# Finding the strain along [111] under uniaxial stress that gives ZnTe (zinc blende) a chosen mean nearest-neighbour distance

For ZnTe (zinc blende), the question is which strain along [111] under uniaxial stress brings the mean nearest-neighbour distance to 2.6482 Å within 0.0008 Å. Calculations with PET-MAD-S 1.6 in UPET 0.3.1 were used to find out. For this part of the report, the only settings that could be modelled were -1.6, -0.8, 0, +0.8 and +1.6 %.

At 0 %, the first calculation gives 2.6457 Å. It is known that stretching a crystal usually moves its atoms apart. As the result up to this point was too low, this pointed towards +1.6 %, which gave 2.6497 Å.

A linear estimate from the last two runs puts the target at roughly +1.00 %, so the next run was at +0.8 %, the closest setting available. It gives 2.6478 Å. This lies close enough to the target of 2.6482 Å, and the search was therefore stopped after three runs.

The following table brings together all of the runs, listed in the order they were completed.

| strain (%) | mean nearest-neighbour distance (Å) |
|---|---|
| 0 | 2.6457 |
| 1.6 | 2.6497 |
| 0.8 | 2.6478 |